Among 13 crystals that contain aluminium, we look for one with a band gap of 2.899 eV, within 0.100 eV. Each candidate is calculated in turn with WC in SIESTA. The geometries come from an earlier relaxation with PBE. For every candidate, the mean atomic mass is known in advance:

| candidate | structure | mean atomic mass (u) |
|---|---|---|
| YAlNi | P-62m | 58.19 |
| Al3GaO6 | Cm | 24.67 |
| YAlBi2O6 | P4/mmm | 62.98 |
| LaAlO3 | cubic perovskite | 42.78 |
| Al2CuGeC | P3m1 | 40.43 |
| BaAl2Si2 | Pnma | 49.49 |
| Al4Fe2CoNi | P4/mmm | 42.16 |
| Y3AlN4 | C2/m | 43.72 |
| Al3InP4 | P-43m | 39.96 |
| Al2Ga2InAs2P3 | Cm | 55.10 |
| Al2GaAsN2 | P2_1 | 37.77 |
| AlCuPt | Imm2 | 95.20 |
| LaY2Al3O9 | P-3m1 | 36.11 |

Among crystals that contain aluminium, a higher mean atomic mass has mostly gone with a smaller band gap in earlier results, and the search uses this.

Starting with YAlNi, we obtain a band gap of 0.000 eV. Too low. The next candidate should have a lower mean atomic mass, so we take Al3GaO6 (24.67 u). Its result is 3.479 eV. A straight line through the last two results puts the target at a mean atomic mass of about 30.26 u. Of the remaining candidates, LaY2Al3O9 comes nearest, with 36.11 u, and it gives 2.947 eV. This result lies within the tolerance, which identifies the crystal being searched for.